Searching crystals that contain germanium for a target minimum direct gap

The minimum direct gap of 11 crystals that contain germanium is not yet known. One with 1.02 eV, within 0.10 eV, is wanted. They are calculated one at a time with WC in GPAW. The structures were not relaxed with the method used here. They were relaxed with r2SCAN first.

For all candidates the mean atomic mass is known in advance.

| candidate | mean atomic mass (u) |
|---|---|
| SiGe5 (P3m1) | 65 |
| Cu2GePbS4 (I-4) | 67 |
| GeO2 (P4_12_12) | 35 |
| Zr2SiGeO8 (I-4) | 34 |
| Ti2SiGeO8 (I-4) | 27 |
| SiGeSn2O8 (C2/m) | 39 |
| ZrGe3O8 (C2/m) | 36 |
| NbAlSiGeO8 (I-4m2) | 29 |
| GePb3Te4 (P4/mmm) | 151 |
| Hf2SiGeO8 (I-4) | 49 |
| SiGe (Cm) | 50 |

The candidates are crystals that contain germanium. In earlier results for such crystals, a higher mean atomic mass mostly went with a smaller minimum direct gap. This rule guides the search. The search starts with Zr2SiGeO8. The result is 4.20 eV. That is too high. The next candidate has a higher mean atomic mass. It is Cu2GePbS4, at 67 u, and it gives 0.99 eV. This crystal meets the target of 1.02 eV. The search stops here.